So, for Au3Pd2Pt2Rh (P2/m): which biaxial strain in the (001) plane brings its mean nearest-neighbour distance to 2.7659 Å, to within 0.0020 Å? We'll work it out with PET-OMat-S, using UPET. We can only run it at -3, -2, -1 and 0 %, so those are the settings to pick from.

The first run, at 0 %, gives 2.7908 Å.

So far the result is too high. The physics helps here: stretching a crystal usually moves its atoms apart. Following that, we pick -2 %, which comes out at 2.7662 Å. So we're within the tolerance, and that ends the search.